Using PBE in VASP 6.6.1, we search for the biaxial strain in the (001) plane at which the mean nearest-neighbour distance of In3SbAsP (Cm) comes to 2.651 Å, allowing a deviation of 0.001 Å. The calculations cover only the settings 0, +0.75, +1.5 and +2.25 %.

The first run, at +1.5 %, gives 2.663 Å. The value so far is too high. Since stretching a crystal usually moves its atoms apart, the next run moves to +0.75 %, which gives 2.657 Å. Drawing a straight line through the last two results, we expect the target at about 0.00 %. The nearest setting we can use is 0 %, which yields 2.651 Å. Here the result reaches the target of 2.651 Å within the tolerance, and the search ends.